Among 8 crystals that contain oxygen, the search looks for one whose effective electron mass comes to 0.250 mₑ, give or take 0.030 mₑ, calculating candidates one by one with PBE in SIESTA 5.4.2. The crystal structures used here had previously been brought to equilibrium with PBEsol. What earlier calculations tell us about the band gap of the candidates is summarised in this table.

\begin{tabular}{lrr}
\hline
candidate & structure & band gap (eV) \\
\hline
Zn3Ga2O6 & R3m & 1.178 \\
SiGe2SnO8 & Pm & 1.547 \\
SiO2 & P6\_222 & 5.686 \\
BaCO3 & Pnma & 4.529 \\
ZrTi2GeO8 & I-4m2 & 1.700 \\
NaLaSn2O6 & P4/mmm & 1.495 \\
ZrSi2GeO8 & P3m1 & 4.088 \\
ZrHfGe2O8 & I-4 & 4.002 \\
\hline
\end{tabular}

Among crystals that contain oxygen, the band gap and the effective electron mass tend to rise together in earlier results, so a larger band gap points to a larger effective electron mass. This helps decide where to look. The search starts with Zn3Ga2O6, which gives 0.196 mₑ. That is too low, so the next candidate should have a larger band gap: NaLaSn2O6, with 1.495 eV. It gives 0.208 mₑ. The result falls short, which calls for a crystal with a larger band gap. The choice falls on ZrTi2GeO8, at 1.700 eV, and the calculation gives 1.019 mₑ. The value lies above the target. A smaller band gap is needed, and SiGe2SnO8, with 1.547 eV, gives 0.255 mₑ. This result is close enough to the target of 0.250 mₑ, which makes this crystal the one sought.